We look for the biaxial strain in the (001) plane that gives Si4GeSnO12 (C2) a density of 3.31 g/cm³, to within 0.01 g/cm³. Each run is a SevenNet-l3i5 calculation in SevenNet 0.13.0. We may pick from -2.4, -1.6, -0.8 and 0 %. No other setting can be run.

We start at 0 %. The result is 3.23 g/cm³. We know that stretching a crystal usually lowers its density. The current value is too low. This points to −1.6 % as the next setting. The result is 3.31 g/cm³. This is within the tolerance. The search ends.